The strain along [0001] under uniaxial stress at which SiO2 (P6_3/mmc) reaches a target maximum zone-centre phonon frequency without LO shift

The question is which strain along [0001] under uniaxial stress gives SiO2 (P6_3/mmc) a maximum zone-centre phonon frequency without LO shift of 1255.63 cm⁻¹, within 2.00 cm⁻¹. It is answered by calculations with PET-OMAD-S, carried out in UPET. Calculations are available only at the following settings: -0.8, 0, +0.8 and +1.6 %.

The first run, at +1.6 %, gives 1220.21 cm⁻¹. The first run was made at a setting at one end of the range, and its value was too low, so only settings on one side remain. The next run therefore uses 0 %, which gives 1237.75 cm⁻¹.

That moved towards the target without reaching it, so the search goes further, to −0.8 %, which gives 1255.62 cm⁻¹. This is within the tolerance, and the search ends after three runs.